The task is to find the thickness of a film with (110) faces at which the mean nearest-neighbour distance of InSb (zinc blende) reaches 2.844 Å, within 0.002 Å. Calculations with SevenNet-0 in SevenNet 0.13.0 answer this. Calculations are available only at 4.7, 7, 9.4 and 11.7 Å.

The first run is at 4.7 Å. It gives 2.810 Å.
The first run used an extreme setting. Its value was too low. Only settings on one side remain. The next run uses 9.4 Å. It gives 2.836 Å.
The last step brought the value closer but not close enough. The search continues to 11.7 Å. The result is 2.844 Å.
This value is close enough to the target. The search is complete.